Search among gallium-doped crystals that contain carbon for a target change in volume per atom

The question addressed was which of 16 gallium-doped crystals that contain carbon would have a change in volume per atom of 0.55 % with a tolerance of 0.10 %. Calculations with PET-MAD-S 1.6 in UPET were performed on one candidate at a time. For each candidate, the distance to the site's neighbours obtained in earlier calculations is listed in the table that follows.

```json
[
  {"candidate": "VAlC2", "crystal structure": "R3m", "defect": "Ga-doped, cell of 28 atoms", "mean distance to neighbours (Å)": 2.0335},
  {"candidate": "Si3Ge3SnC", "crystal structure": "Pmm2", "defect": "Ga-doped, cell of 32 atoms", "mean distance to neighbours (Å)": 2.4279},
  {"candidate": "Si2Ge3C", "crystal structure": "Cm", "defect": "Ga-doped, cell of 36 atoms", "mean distance to neighbours (Å)": 2.0229},
  {"candidate": "WSiC2", "crystal structure": "P3m1", "defect": "Ga-doped, cell of 48 atoms", "mean distance to neighbours (Å)": 1.9968},
  {"candidate": "SnGeSiC", "crystal structure": "R3m", "defect": "Ga-doped, cell of 28 atoms", "mean distance to neighbours (Å)": 1.9936},
  {"candidate": "Si5Ge2C3", "crystal structure": "Cm", "defect": "Ga-doped, cell of 30 atoms", "mean distance to neighbours (Å)": 2.1142},
  {"candidate": "SiC", "crystal structure": "P6_3mc", "defect": "Ga-doped, cell of 32 atoms", "mean distance to neighbours (Å)": 1.9832},
  {"candidate": "TaSiC2", "crystal structure": "P3m1", "defect": "Ga-doped, cell of 48 atoms", "mean distance to neighbours (Å)": 2.0444},
  {"candidate": "Si4SnC5", "crystal structure": "P3m1", "defect": "Ga-doped, cell of 40 atoms", "mean distance to neighbours (Å)": 2.0238},
  {"candidate": "Si5PbC6", "crystal structure": "P3m1", "defect": "Ga-doped, cell of 36 atoms", "mean distance to neighbours (Å)": 2.0492},
  {"candidate": "SiGe2C", "crystal structure": "P-4m2", "defect": "Ga-doped, cell of 32 atoms", "mean distance to neighbours (Å)": 2.3692},
  {"candidate": "Sc6In2CN", "crystal structure": "Fm-3m", "defect": "Ga-doped, cell of 40 atoms", "mean distance to neighbours (Å)": 3.1395},
  {"candidate": "Si3Ge2SnC2", "crystal structure": "P3m1", "defect": "Ga-doped, cell of 32 atoms", "mean distance to neighbours (Å)": 2.0845},
  {"candidate": "WSi4C5", "crystal structure": "R3m", "defect": "Ga-doped, cell of 40 atoms", "mean distance to neighbours (Å)": 1.9832},
  {"candidate": "TaC", "crystal structure": "P6_3mc", "defect": "Ga-doped, cell of 32 atoms", "mean distance to neighbours (Å)": 2.0641},
  {"candidate": "Si2GeC", "crystal structure": "R3m", "defect": "Ga-doped, cell of 28 atoms", "mean distance to neighbours (Å)": 2.1997}
]
```

Earlier results for gallium-doped crystals that contain carbon showed that those with a larger distance to the site's neighbours mostly had a smaller change in volume per atom, and this guided the choice of candidates.

Ga-doped SiC was calculated first, and its change in volume per atom was found to be 1.30 %.

Being too high, the result led to the choice of Ga-doped Si2GeC, a crystal with a larger distance to the site's neighbours of 2.1997 Å, which yielded 0.53 %.

With this result the search was complete, as the crystal met the target.